**Target mean nearest-neighbour distance: candidates from crystals of space group I-42m**

The question is which of 16 crystals of space group I-42m has a mean nearest-neighbour distance of 1.968 Å, to within 0.030 Å. The mean nearest-neighbour distance is calculated for one candidate at a time with PBEsol in VASP. Below, for each candidate, is its mean atomic mass, which is known beforehand.

```
candidate   mean atomic mass (u)
SiGe2C5                       29
ZnIn2Te4                     115
TiMnCu2S4                     45
KNa2AsO4                      28
CdAg2GeTe4                   114
Hg4Te3Se                     158
GaCd2AgS4                     66
BaSrPb2S6                     83
FeAg2GeTe4                   107
ZrHf3Se8                     105
CdAu2GeTe4                   136
LiAlCd2Se4                    72
Cu3PTe4                       92
CdCu2GeS4                     55
ScAl2InN4                     34
Na2FeSnS4                     44
```

Previous results suggest that, for crystals of space group I-42m, the mean nearest-neighbour distance is mostly larger where the mean atomic mass is higher. Candidates are picked with this in mind.

The calculation for Cu3PTe4, the first candidate, gives 2.521 Å. Above target, hence a candidate with a lower mean atomic mass: SiGe2C5, with 29 u, giving 1.734 Å. The last two results, joined by a straight line, point to a mean atomic mass of about 48 u. Running TiMnCu2S4 (45 u), the nearest remaining, gives 2.280 Å. A straight line through the last two results puts the target at a mean atomic mass of about 36 u. Of those left, ScAl2InN4 (34 u) is nearest, and it gives 1.968 Å. That matches the target of 1.968 Å. Search closed after four runs.